Screening crystals that contain titanium for a chosen minimum direct gap

Runs with PBEsol in VASP are used to find a crystal with a minimum direct gap of 4.4 eV, within 0.1 eV. There are 9 crystals that contain titanium to choose from, and they are calculated one at a time.

Previous calculations provide the mean nearest-neighbour distance of all candidates. The table below lists them.

\begin{tabular}{lrr}
\hline
candidate & structure & mean nearest-neighbour distance (Å) \\
\hline
TiSi4C5 & P3m1 & 1.90 \\
HfTi2Pb3O9 & P-3m1 & 2.10 \\
MgTiAs2S6 & R3 & 2.37 \\
Zr3TiO8 & Pmmm & 2.13 \\
MgTiS3 & R-3 & 2.40 \\
TiSi3O8 & R-3m & 1.63 \\
Ba6TiSiO10 & I-42m & 2.16 \\
TiGeO4 & Pnc2 & 1.87 \\
TiGeO4 & F-43m & 1.75 \\
\hline
\end{tabular}

Among crystals that contain titanium, a larger mean nearest-neighbour distance mostly goes with a smaller minimum direct gap. The search uses this to pick candidates.

The first candidate is MgTiAs2S6. Its minimum direct gap comes out as 1.1 eV. The result is too low. So the search turns to a smaller mean nearest-neighbour distance. The choice is TiGeO4 (F-43m), at 1.75 Å. Its result is 4.5 eV. The tolerance is met. The search ends after two runs.